For FeNiGe (P6_3/mmc), the biaxial strain in the (11-20) plane giving a mean nearest-neighbour distance of 2.434 Å within 0.001 Å is located with MACE-MPA-0 calculations in MACE 0.3.16. Runs exist for 0, +0.8, +1.6 and +2.4 % and for no other setting.

The first run, at 0 %, gives 2.420 Å. The value so far is too low. Since stretching a crystal usually moves its atoms apart, the next setting is +1.6 %, which gives 2.429 Å. A linear estimate from the last two runs puts the target at about +2.49 %. The nearest setting available is +2.4 %, which gives 2.434 Å. This is within tolerance of the target, and the search ends.

The table below gives every run in chronological order.

| strain (%) | mean nearest-neighbour distance (Å) |
|---|---|
| 0 | 2.420 |
| 1.6 | 2.429 |
| 2.4 | 2.434 |